Searching crystals that contain indium for a wanted formation energy

We search 13 crystals that contain indium for a formation energy of −1.41 eV/atom, within 0.07 eV/atom, calculating one candidate after another with PBEsol as implemented in VASP. The mean atomic mass is already known for each candidate and is listed below.

| candidate | structure | mean atomic mass (u) |
|---|---|---|
| GaIn2SbP2 | Imm2 | 81 |
| In3Ag | P-3m1 | 113 |
| RbInS2 | I-42d | 66 |
| InHg3 | I4/mmm | 179 |
| In8SiGeO16 | P-1 | 49 |
| In2AgAu4Sn | Pmm2 | 156 |
| Mg2AlIn3O8 | R-3m | 39 |
| CaIn2 | P6_3/mmc | 90 |
| Al3In2Sb2P3 | Cm | 65 |
| InAu3Pd4 | P-3m1 | 141 |
| KInS2 | I-42d | 55 |
| Zn2In2CdO6 | R3m | 52 |
| InIO3 | P6_3 | 58 |

For crystals that contain indium, a higher mean atomic mass has mostly gone along with a higher formation energy in earlier results. That trend guides which candidate to try.

Our first calculation, for InHg3, yields −0.03 eV/atom. That is too high, so we turn to a crystal with a lower mean atomic mass: CaIn2, whose mean atomic mass is 90 u. It gives −0.49 eV/atom. Since the result is above the target, the next candidate should have a lower mean atomic mass. We pick In8SiGeO16 (49 u), which gives −1.68 eV/atom. The last two results, joined by a straight line, suggest a mean atomic mass of about 58 u. The closest remaining match is InIO3, with 58 u, giving −0.53 eV/atom. A straight line through the last two results puts the target at a mean atomic mass of about 51 u. Of the remaining candidates, Zn2In2CdO6 (52 u) comes closest, and it gives −1.42 eV/atom. This crystal fits the target of −1.41 eV/atom, which ends the search.